The question is which biaxial strain in the (10-10) plane gives MgZn5O6 (P31m) a band gap of 1.004 eV, within 0.010 eV. Runs at several settings with PBEsol in VASP 6.6.1 answer it. For reference, the available settings are -1, 0, +1 and +2 %, and no others.

A first run is made at 0 %. The result is 1.093 eV.

That lies too high. To see how the value responds, a second run follows at +2 %, giving 0.970 eV.

A straight line through the last two runs reaches the target at about +1.4 %. The nearest available setting is +1 %, which gives 1.033 eV.

The search stops here with no setting found. The target of 1.004 eV falls between the results for the neighbouring settings +1 % and +2 %, but both miss the tolerance. The closest result is 1.033 eV, for +1 %. Between them, a straight line reaches the target at about +1.5 %.